The work function of films that contain tin and the search for a wanted value

We seek, among 11 films that contain tin, a crystal with a work function of 4.59 eV to within 0.03 eV. Each candidate is calculated in turn with PBEsol, using the unnamed code. Previous calculations have already established the mean nearest-neighbour distance of the candidates, and these values are listed here.

<table>
<tr><th>candidate</th><th>crystal structure</th><th>film</th><th>mean nearest-neighbour distance (Å)</th></tr>
<tr><td>IrSn2(111)</td><td>fluorite</td><td>7.3 Å</td><td>2.72</td></tr>
<tr><td>MnNi2Sn(110)</td><td>Heusler</td><td>6.3 Å</td><td>2.51</td></tr>
<tr><td>Ti2Ni2GeSn(110)</td><td>–</td><td>8 Å, Sn at the surface</td><td>2.40</td></tr>
<tr><td>AuSn2Sb2(001)</td><td>C2/c</td><td>13.0 Å</td><td>2.77</td></tr>
<tr><td>ThCo2Sn2(100)</td><td>P4/nmm</td><td>6.6 Å</td><td>2.55</td></tr>
<tr><td>Li7Sn2(100)</td><td>Cmmm</td><td>9.7 Å</td><td>2.70</td></tr>
<tr><td>NiSn(110)</td><td>Pnma</td><td>9.6 Å</td><td>2.51</td></tr>
<tr><td>SnTeSe(11-20)</td><td>P3m1</td><td>6.2 Å</td><td>2.69</td></tr>
<tr><td>AuSn2(111)</td><td>fluorite</td><td>11.6 Å</td><td>2.86</td></tr>
<tr><td>NiIrSn4(101)</td><td>P4/mmm</td><td>7.2 Å</td><td>2.67</td></tr>
<tr><td>ZrHfSn(10-10)</td><td>P-62m</td><td>6.7 Å</td><td>2.89</td></tr>
</table>

Earlier results for films that contain tin show that those with a larger mean nearest-neighbour distance mostly have a smaller work function. This guides the choice among the candidates.

For the first candidate, NiSn(110), the work function is found to be 4.45 eV. This is too low, so a crystal with a smaller mean nearest-neighbour distance comes next: Ti2Ni2GeSn(110), whose mean nearest-neighbour distance is 2.40 Å. It gives 4.61 eV. That agrees with 4.59 eV within the tolerance, so this crystal is the one we were looking for.